### Searching crystals of space group P4/mmm for a wanted Debye temperature

Question: which of 8 crystals of space group P4/mmm reaches a Debye temperature of 296.2 K, to within 20.0 K? Candidates are run one after another with PET-MAD-S 1.6 in UPET 0.3.1. The table below lists the mean nearest-neighbour distance of each candidate, as found in earlier calculations.

| candidate | mean nearest-neighbour distance (Å) |
|---|---|
| BaSrCl4 | 3.0724 |
| HgSnTeS | 2.8476 |
| HfTiC2 | 2.2500 |
| Hg3PtTeSe3 | 2.8360 |
| NaAgCl2 | 2.7937 |
| TaAlRu2 | 2.6689 |
| ZrVCN | 2.1707 |
| YSc2N3 | 2.2545 |

Earlier results for crystals of space group P4/mmm show that those with a larger mean nearest-neighbour distance mostly have a lower Debye temperature. This helps decide which candidate to try next.

The search begins with YSc2N3, at 763.2 K. Since that is too high, we pick HgSnTeS, whose mean nearest-neighbour distance is larger at 2.8476 Å. Its result is 190.6 K. The last two results, joined by a straight line, point to a mean nearest-neighbour distance near 2.7382 Å. Of the remaining crystals, NaAgCl2 fits best (2.7937 Å). Its result is 221.2 K. That is too low, so next comes a crystal with a smaller mean nearest-neighbour distance: TaAlRu2, at 2.6689 Å. It gives 433.5 K. After four runs, the search ends without a match. Going by the results so far and the rule behind the search, the crystal we want should have a mean nearest-neighbour distance between 2.6689 Å and 2.7937 Å, but none of the untried candidates falls in that range. The nearest result was NaAgCl2's, at 221.2 K.